Here the task is to pick, out of 9 sheets that contain nickel, one whose ionisation energy is 4.1 eV, within 0.1 eV. Each candidate is run separately with PBE in VASP 6.6.1.

Here is the mean nearest-neighbour distance for each candidate, taken from earlier calculations:

| candidate | mean nearest-neighbour distance (Å) |
|---|---|
| Ta2NiSe5 | 2.4813 |
| NiAsS3 | 2.3199 |
| NiBr2 | 2.5508 |
| NiI2 | 2.7412 |
| NiCl2 | 2.4022 |
| MnNiP2S6 | 2.1453 |
| NiSbS3 | 2.3599 |
| CoNiBr4 | 2.5582 |
| NiSnO2 | 1.9750 |

Going by earlier results for sheets that contain nickel, those with a larger mean nearest-neighbour distance mostly have a higher ionisation energy. This guides which one to try. The first candidate is MnNiP2S6, and its ionisation energy comes out as 5.3 eV. With the last result too high, NiSnO2 follows (mean nearest-neighbour distance 1.9750 Å, which is smaller), and it gives 4.1 eV. With that, the search is over, since this crystal meets the target within tolerance.